### HfTi3Si4 (Pmmm): adjusting the biaxial strain in the (001) plane to match a given density

Let us find the biaxial strain in the (001) plane at which HfTi3Si4 (Pmmm) reaches a density of 5.77 g/cm³, to within 0.01 g/cm³. We try settings one at a time, calculating each with SevenNet 0.13.0 at the SevenNet-l3i5 level. Only the settings 0, +1.5, +3 and +4.5 % are open to us, so we work with these.

Run one is at 0 % and yields 5.85 g/cm³.

The current value is too high, and stretching a crystal usually lowers its density. Both together point to +1.5 % as the next setting. Running it gives 5.77 g/cm³.

That is close enough to the target of 5.77 g/cm³, and we can stop.